This search looks for the biaxial strain in the (001) plane at which Nb2AsP (Imm2) reaches a mean nearest-neighbour distance of 2.547 Å, within 0.001 Å. I ran the calculations with vdW-DF-C09 in SIESTA. Calculations can be carried out at -0.8, 0, +0.8 and +1.6 % and at no other setting.

I started at 0 % and obtained 2.555 Å. The value so far is too high. Since stretching a crystal usually moves its atoms apart, I moved to -0.8 %, which gave 2.547 Å. The result lies within the tolerance of the target, so no further runs are needed.